At which number of layers does the electron affinity of GaSe (P6_3/mmc) reach 4.08 eV, within 0.01 eV? We answer this with PBE+D4 calculations in CP2K. These calculations start from structures relaxed with PBE+D3(BJ). The accessible settings are restricted to 1, 2, 3 and 4 layers.

At 4 layers, the initial calculation yields 4.20 eV. The first run used a setting at one end of the available range and gave a value above the target, so only settings on one side remain. The next run, at 3 layers, gives 4.16 eV. The change was in the right direction but too small. Moving further, to 2 layers, yields 4.08 eV. The search is complete after three runs, since this value matches the target within the tolerance.